Finding the pressure at which TaAgRu2 (Heusler) reaches a target density

For TaAgRu2 (Heusler), the pressure is varied until the density comes to 13.723 g/cm³, within 0.050 g/cm³. The calculations use PBE in SIESTA. Calculations are limited to 0, 5, 10, 15 and 20 GPa.

Starting at 0 GPa gives 12.957 g/cm³. The result so far is too low, and pressure raises the density. This points to 5 GPa. Result: 13.232 g/cm³. A straight line through the last two runs reaches the target at about 13.9 GPa. The nearest available setting is 15 GPa, which gives 13.729 g/cm³. That meets the target of 13.723 g/cm³. Search complete.